### Matching a wanted effective hole mass within crystals of four elements

We look for a crystal with an effective hole mass of 0.661 mₑ, give or take 0.100 mₑ, among 8 crystals of four elements. Each candidate is calculated in turn with PBEsol in VASP. Structural relaxation was done beforehand with PBE. The candidates and their band gap, as known from earlier calculations, are these:

| candidate | band gap (eV) |
|---|---|
| HfPbO2F2 (R3m) | 3.33 |
| Mg2Cd4Se5S (P3m1) | 0.84 |
| HfSi2SnO8 (I-4m2) | 2.53 |
| Ba2CaTi3O9 (Amm2) | 2.21 |
| CaHfAl2O6 (R32) | 3.73 |
| CaPt3PbO8 (R3m) | 0.35 |
| BaCaCl2F2 (R-3m) | 3.16 |
| BeAlGaO4 (P2_1/m) | 3.26 |

Among crystals of four elements, a larger band gap mostly goes with a larger effective hole mass, according to earlier results. This guided which candidate to try next.

The first candidate is Mg2Cd4Se5S, and its effective hole mass comes out as 0.318 mₑ. Since the value is too low, the next choice is HfSi2SnO8, with a larger band gap of 2.53 eV. Its result is 2.337 mₑ. Too high, so we move to a smaller band gap. The candidate Ba2CaTi3O9 has 2.21 eV and gives 1.272 mₑ. The search is stopped at this point. Taken together, the results and the search rule place the band gap of the wanted crystal between 0.84 eV and 2.21 eV, with 0.661 mₑ as the aim. No untried candidate has a band gap inside that interval. The nearest value we obtained was 0.318 mₑ, for Mg2Cd4Se5S.